### Which of the crystals that contain silicon has the wanted longitudinal speed of sound

Here are 11 crystals that contain silicon. We want one whose longitudinal speed of sound comes to 5.48 km/s, within 0.20 km/s. Candidates are calculated one after another with MACE-MPA-0 in MACE. The following table shows the mean nearest-neighbour distance of each candidate. These values come from earlier calculations.

```
candidate     structure  mean nearest-neighbour distance (Å)
MnMo2Si         Heusler                                 2.59
FeNi2Ir3Si3        P3m1                                 2.35
Co2Ni2SiGe3          P1                                 2.33
YMn6Si3Ge2Sn      P-6m2                                 2.55
Si3Ge4Sn3            Cm                                 2.50
SrNbRu2Si2         P4mm                                 2.59
TaSi7C8             R3m                                 1.92
AgSiBO4             I-4                                 1.64
ZrSi2GeO8           P-1                                 1.82
CuSiO3              R3c                                 1.84
YAlSi2O7             C2                                 1.71
```

In earlier results for crystals that contain silicon, those with a larger mean nearest-neighbour distance mostly had a lower longitudinal speed of sound. This rule shapes which candidate comes next. We start with AgSiBO4. The calculation gives 6.56 km/s. This is above the target. A candidate with a larger mean nearest-neighbour distance should help, and CuSiO3 has one, at 1.84 Å. Its result is 8.28 km/s. The guide misleads here. The result for CuSiO3 moved away from the target, showing that the mean nearest-neighbour distance is not everything. We keep going. Since the value is too high, we move to a larger mean nearest-neighbour distance. The candidate is Si3Ge4Sn3 (2.50 Å), which gives 4.44 km/s. Drawing a straight line through the last two results suggests a mean nearest-neighbour distance of about 2.32 Å. Next is Co2Ni2SiGe3, which comes nearest with 2.33 Å. It returns 5.62 km/s. This crystal is the one the search was looking for.